### Search over share of Sb replaced by P for a target density of AlSb (zinc blende)

At which share of Sb replaced by P does the density of AlSb (zinc blende) reach 4.2 g/cm³, within 0.1 g/cm³? PBEsol calculations in VASP answer this. Calculations are available only at 0, 25, 50, 75 and 100 %.

A first calculation at 50 % yields 3.5 g/cm³. Too low so far. A second run at 25 % fixes the direction and gives 3.9 g/cm³.

The last two results, joined by a straight line, point to about 6 %. At 0 %, the nearest setting, the result is 4.2 g/cm³. This is within the tolerance of the target, and the search ends after three runs.